For SnS2 (P6_3mc) I look for the number of layers that brings the minimum direct gap to 1.60 eV within 0.02 eV. The runs are PBE+D3(BJ) calculations done in PySCF 2.15.1. Only the settings 1, 2, 3 and 4 layers are open to calculation.

The run at 2 layers comes first and gives 1.70 eV. The value is above the target. A single run does not tell me the direction, so I try 4 layers next and get 1.55 eV. The target lies between the results at 2 layers and 4 layers, so I run next at 3 layers, between the two. It gives 1.60 eV. This meets the target of 1.60 eV within the tolerance, so no further run is needed.